MoTe2 (single layer): biaxial strain in its plane needed for a given mean nearest-neighbour distance

At which biaxial strain in its plane does MoTe2 (single layer) have a mean nearest-neighbour distance of 2.716 Å? Tolerance 0.002 Å. Runs use PBE in GPAW. The available settings are -2.4, -1.2, 0, +1.2 and +2.4 %. Nothing in between can be run.

Run 1, at 0 %, gives 2.730 Å.

So far the value is too high. We know that stretching a crystal usually moves its atoms apart. That points to -2.4 %, which gives 2.715 Å.

This is within the tolerance of the target. The search ends.